Screen of crystals that contain titanium by degree of spin polarisation near the Fermi level

For 11 crystals that contain titanium, the question is which one has a degree of spin polarisation near the Fermi level of 35 %, give or take 4 %. The degree of spin polarisation near the Fermi level of each candidate is calculated in turn with optB88-vdW in SIESTA. Before these calculations, the crystal structures had been relaxed with PBEsol. Below, each candidate is shown with its mean atomic mass, which is available in advance.

\begin{tabular}{lr}
\hline
candidate & mean atomic mass (u) \\
\hline
TiRuO4 (Cmmm) & 35.49 \\
Ti4NiCu5 (P4/mmm) & 56.79 \\
Ca3TiAs2C (P-6m2) & 47.14 \\
TiVO4 (Cmmm) & 27.13 \\
TiTaO4 (Cmmm) & 48.80 \\
TiFe3N (Pm-3m) & 45.88 \\
Ti4NiRu5 (P4/mmm) & 75.55 \\
Ti3CrN4 (C2/m) & 31.45 \\
TiCrCN (R3m) & 31.47 \\
TiCrO4 (Cmmm) & 27.31 \\
Ti4Co5Ni (P4/mmm) & 54.48 \\
\hline
\end{tabular}

Among crystals that contain titanium, a higher mean atomic mass has mostly gone with a lower degree of spin polarisation near the Fermi level in earlier results, and the search uses this as a guide. The search begins with TiCrO4, which gives 100 %. Since the value is above the target, a candidate with a higher mean atomic mass is chosen: Ti4NiCu5, at 56.79 u. Its result is 4 %. Drawing a straight line through the last two points, the target lies near a mean atomic mass of 47.27 u. The closest candidate left is Ca3TiAs2C, at 47.14 u, with a result of 4 %. The result falls short of the target. Moving to a lower mean atomic mass, the next candidate is TiRuO4 (35.49 u), which gives 36 %. This crystal is the one that was looked for, found after four runs.